Among 8 crystals of space group R-3, one with a band gap of 3.07 eV within 0.10 eV is sought. Each candidate is calculated separately using PBE in FLEUR MaX-R8.1. The crystal structures had been relaxed with r2SCAN before these calculations. The table lists the mean atomic mass of the candidates, which is already available.

| candidate | mean atomic mass (u) |
|---|---|
| La2ScFeO6 | 47.46 |
| ZrTeH2O6 | 31.68 |
| Mg6TeSeO12 | 27.22 |
| AlIn3O6 | 46.74 |
| HfTeH2O6 | 40.41 |
| Sc3AlO6 | 25.78 |
| Mg6WTeO12 | 32.46 |
| W6Mo | 171.28 |

Among crystals of space group R-3, a higher mean atomic mass has mostly gone together with a smaller band gap in earlier results, and the choice was made accordingly.

1. The first candidate is AlIn3O6, with a band gap of 1.78 eV.
2. The value is below the target, and Sc3AlO6, with a lower mean atomic mass of 25.78 u, is tried next. It gives 4.09 eV.
3. From the last two results, a linear estimate gives roughly 35.04 u for the mean atomic mass. The candidate left that comes nearest is Mg6WTeO12 (32.46 u). It gives 3.54 eV.
4. Too high a value calls for a higher mean atomic mass. The next candidate, HfTeH2O6 with 40.41 u, gives 3.09 eV.

With this result the search is complete: this crystal is the one required.